# Selecting one of the films that contain oxygen by its electron affinity

Target: an electron affinity of 5.639 eV ± 0.100 eV. Candidates: 14 films that contain oxygen. Method: LDA, GPAW, one candidate per run. Before these calculations, all structures were relaxed with PBEsol. The band gap of each candidate is known from earlier calculations and is listed below.

| candidate | crystal structure | film | band gap (eV) |
|---|---|---|---|
| HfO2(100) | – | 9 Å, Hf at the surface | 3.20 |
| CaMgO4(001) | P2_1/c | 7.7 Å | 2.95 |
| GaHO2(010) | Pnma | 4.5 Å | 2.65 |
| Ga2O3(100) | C2/m | 6.0 Å | 2.17 |
| ZrO2(001) | P2_1/c | 10.4 Å | 3.30 |
| Ge2N2O(010) | Cmc2_1 | 5.8 Å | 1.69 |
| BaTa2O6(100) | Pbam | 6.1 Å | 2.77 |
| TiO2(101) | I4_1/amd | 14.0 Å | 2.20 |
| SrSb2O6(10-11) | P-31m | 7.0 Å | 2.06 |
| Sc2Si2O7(110) | C2/m | 10.1 Å | 4.13 |
| CdO(11-20) | wurtzite | 7.3 Å | 0.67 |
| In4Te3O3(010) | Cm | 6.3 Å | 0.49 |
| SiGeN2O(010) | Cc | 5.6 Å | 2.16 |
| GeSnO4(010) | Cmmm | 16.4 Å | 0.80 |

For films that contain oxygen, previous results show that the electron affinity is mostly smaller where the band gap is larger. The next candidate is chosen with this in mind.

Ga2O3(100) is calculated first, giving an electron affinity of 5.240 eV. The result falls short of the target. The next candidate therefore has a smaller band gap: SrSb2O6(10-11) (2.06 eV), which gives 4.844 eV. SrSb2O6(10-11) does not follow the working rule: its result lies further from the target. The band gap cannot be the whole story, so the search proceeds. Since the value lies below the target, Ge2N2O(010) is chosen for its smaller band gap of 1.69 eV. Its result is 4.867 eV. Since the value lies below the target, CdO(11-20) is chosen for its smaller band gap of 0.67 eV. Its result is 5.649 eV. The value 5.649 eV for CdO(11-20) satisfies the target of 5.639 eV, which ends the search after four runs.